Using PBE in VASP, I search for the thickness of a film with (110) faces at which the electron affinity of GaAs (zinc blende) equals 3.881 eV, within 0.020 eV. I can only run the calculation at the following settings: 4.1, 8.1, 12.2 and 16.3 Å.

I begin at 4.1 Å, which gives 3.723 eV. Since I began at an extreme setting and the value was too low, every remaining candidate lies on one side of it. I therefore move to 12.2 Å and obtain 4.039 eV. With the target caught between 4.1 Å and 12.2 Å, the next run is at 8.1 Å, which gives 3.880 eV. That meets the tolerance, and the search is complete.

The table below lists all the runs I have just described, in the order in which I made them.

```
thickness (Å),electron affinity (eV)
4.1,3.723
12.2,4.039
8.1,3.880
```